Among 10 films that contain selenium, a crystal with an electron affinity of 4.56 eV within 0.03 eV is sought. The candidates are calculated one after another with LDA in CP2K 2026.2. The crystal structures had previously been relaxed with r2SCAN.

The band gap of each candidate, known from earlier calculations, is listed in the following table.

| candidate | crystal structure | film | band gap (eV) |
|---|---|---|---|
| Zn5SeS4(100) | Imm2 | 5.7 Å | 2.3 |
| CdPbTeSe(11-20) | R3m | 4.3 Å | 1.6 |
| MnSeO3(100) | Pnma | 9.0 Å | 0.9 |
| LaSeF(11-20) | P6_3/mmc | 4.2 Å | 1.7 |
| BiSeI(010) | Pnma | 8.5 Å | 1.8 |
| GaIn3Te2Se2(100) | C2 | 4.1 Å | 1.3 |
| Mg3Se2S(11-20) | P3m1 | 4.1 Å | 2.7 |
| Cd2SeS(11-20) | P3m1 | 6.3 Å | 1.8 |
| Zn2CdSe3(11-20) | P3m1 | 6.1 Å | 1.7 |
| InAgSe2(11-20) | P3m1 | 6.4 Å | 0.6 |

The choice of candidates was guided by earlier results for films that contain selenium, according to which those with a larger band gap mostly show a smaller electron affinity.

The first candidate is BiSeI(010), for which an electron affinity of 4.26 eV is obtained.

The result lies below the target. Accordingly, GaIn3Te2Se2(100), whose band gap of 1.3 eV is smaller, is calculated next and gives 4.13 eV.

The value for GaIn3Te2Se2(100) does not follow the rule of thumb and lies further from the target. Other factors besides the band gap must therefore play a role, and the search goes on. To raise the result, a crystal with a smaller band gap is selected: InAgSe2(11-20) (0.6 eV). Its calculation yields 4.83 eV.

A linear estimate from the two most recent results suggests a band gap of roughly 0.9 eV. The closest candidate left is MnSeO3(100), at 0.9 eV, which yields 4.56 eV.

This crystal is therefore the one that was sought, and the search was concluded after four runs.